Finding the biaxial strain in the (001) plane that gives Sc2Al3InN6 (Amm2) a target mean nearest-neighbour distance

This search looks for the biaxial strain in the (001) plane that brings the mean nearest-neighbour distance of Sc2Al3InN6 (Amm2) to 2.0532 Å within 0.0010 Å, using UPET 0.3.1 with PET-OMAD-S. You can choose from -2, -1, 0, +1 and +2 %. Other settings cannot be run.

The first run, at 0 %, gives 2.0451 Å.

That is too low, and one run does not tell us which way to go, so we try -1 % next. It gives 2.0510 Å.

Still short of the target after a step in the right direction. At -2 %, further along, the value is 2.0539 Å.

That is close enough to 2.0532 Å, and the search ends after three runs.

Interpolated between runs, the setting for exactly 2.0532 Å comes to about -1.76 %.